# A crystal with the chosen formation energy among crystals that contain lanthanum

The question is which of 14 crystals that contain lanthanum has a formation energy of -2.739 eV/atom, within 0.100 eV/atom. The formation energy is calculated for one candidate at a time with r2SCAN in the unnamed plane-wave code. The mean atomic mass of each candidate is already known and is listed below.

```
candidate     structure  mean atomic mass (u)
La4O              Pm-3m                   114
LaAg2SbSe2O2       P4mm                    83
LaZnAuSb2          P3m1                   129
LaLuAl2O6         I-42m                    46
SrLaCuTeO6        F-43m                    51
La2Al3BiO9        P-3m1                    47
La2InFeO6           R-3                    54
NaLaZr2O6        P4/mmm                    44
La2ScAlO6           R-3                    45
La2InSi            Amm2                   105
La2MnCdO6            R3                    54
LaTiO3           I4/mcm                    47
La7Sc             P-6m2                   127
LaTaO4             P2/c                    64
```

For crystals that contain lanthanum, earlier results suggest that a higher mean atomic mass mostly goes with a higher formation energy, and the choice of candidates follows this. LaZnAuSb2 is calculated first and gives -0.693 eV/atom. That is too high, so the next candidate should have a lower mean atomic mass: LaAg2SbSe2O2, with 83 u. It gives -1.390 eV/atom. Too high, so I pick La2Al3BiO9, whose mean atomic mass is lower at 47 u. Its result is -3.145 eV/atom. Too low, so I pick La2InFeO6, whose mean atomic mass is higher at 54 u. Its result is -2.741 eV/atom. The target is met by La2InFeO6, with -2.741 eV/atom, after four runs in all.